The question here is at which biaxial strain in the (100) plane the volume per atom of MoB (Cmcm) reaches 10.639 Å³, within 0.030 Å³. I answered it with HSE06 calculations in the unnamed code. The set of possible settings is 0, +1.2, +2.4 and +3.6 %, and no others can be run.

The first calculation is at 0 %. The result is 10.147 Å³. So far the result is too low. Since stretching a crystal usually gives it more volume, the next setting should be +1.2 %. The run with +1.2 % gives 10.309 Å³. The last two runs define a straight line. This line reaches the target at roughly +3.6 %. The run at the nearest setting, +3.6 %, gives 10.650 Å³. This result is within the tolerance of the target. The search ends here.

The runs described so far are listed below. The first run is at the top.

```
strain (%)  volume per atom (Å³)
0                         10.147
1.2                       10.309
3.6                       10.650
```